## Looking among crystals of space group P3m1 for a given bulk modulus

Among 9 crystals of space group P3m1, I want the one whose bulk modulus comes to 193.6 GPa within 6.0 GPa. The bulk modulus is calculated with LDA in VASP 6.6.1, candidate by candidate.

Table of volume per atom for the candidates, taken from earlier calculations:

| candidate | volume per atom (Å³) |
|---|---|
| GaInSb2 | 30.706 |
| ScAl4GaN6 | 10.985 |
| Al2InAs3 | 24.070 |
| Mg2ZnCdO4 | 12.473 |
| Al2InP3 | 21.628 |
| TiAsCl | 19.538 |
| GaBSb2 | 22.367 |
| Al2InSb3 | 30.360 |
| GaAlN2 | 10.693 |

Earlier results for crystals of space group P3m1 show that those with a larger volume per atom mostly have a lower bulk modulus. I use this to choose the next candidate.

1. The first crystal I calculate is Al2InAs3, with a bulk modulus of 69.4 GPa.
2. Too low. I switch to a smaller volume per atom, choosing GaAlN2 at 10.693 Å³: 207.2 GPa.
3. A straight line through the last two results puts the target at a volume per atom of about 12.013 Å³. Of the candidates left, Mg2ZnCdO4 is nearest (12.473 Å³), and it gives 135.5 GPa.
4. Drawing a straight line through the last two points, I expect the target near a volume per atom of 11.031 Å³. I take ScAl4GaN6 (10.985 Å³) and get 196.2 GPa.

This is the crystal I was looking for, and the search ends after four runs.